Matching a set effective electron mass among crystals that contain bismuth

Which of 11 crystals that contain bismuth has an effective electron mass of 1.289 mₑ, within 0.050 mₑ? The effective electron mass is calculated with PBEsol in GPAW 26.7.0, one candidate at a time. Candidates and their band gap, known from earlier calculations:

```json
[
  {"candidate": "Sc3BiO6 (R3)", "band gap (eV)": 3.0},
  {"candidate": "NaSn2BiO6 (Cmm2)", "band gap (eV)": 1.4},
  {"candidate": "Cs3Bi (Fm-3m)", "band gap (eV)": 0.4},
  {"candidate": "LiBiTeSe (Pmn2_1)", "band gap (eV)": 0.7},
  {"candidate": "NaBiS2 (I4_1/amd)", "band gap (eV)": 0.7},
  {"candidate": "Cs2AgBiCl6 (Fm-3m)", "band gap (eV)": 1.5},
  {"candidate": "NbZn2BiN4 (Pm)", "band gap (eV)": 0.8},
  {"candidate": "RbBiSe2 (R-3m)", "band gap (eV)": 1.0},
  {"candidate": "BaLiBi (P-6m2)", "band gap (eV)": 0.3},
  {"candidate": "ScTiRuBiO6 (R3)", "band gap (eV)": 1.1},
  {"candidate": "Cs2AgBiBr6 (Fm-3m)", "band gap (eV)": 1.1}
]
```

Earlier results for crystals that contain bismuth show that those with a larger band gap mostly have a larger effective electron mass. This guides the choice here.

1. For NaSn2BiO6, the first candidate, the result is 0.315 mₑ.
2. To bring the value up, Cs2AgBiCl6 follows, whose band gap of 1.5 eV is larger. Result: 0.366 mₑ.
3. Too low, so next is Sc3BiO6, with its larger band gap (3.0 eV). It comes out at 1.261 mₑ.

With this result the search is complete: this crystal meets 1.289 mₑ.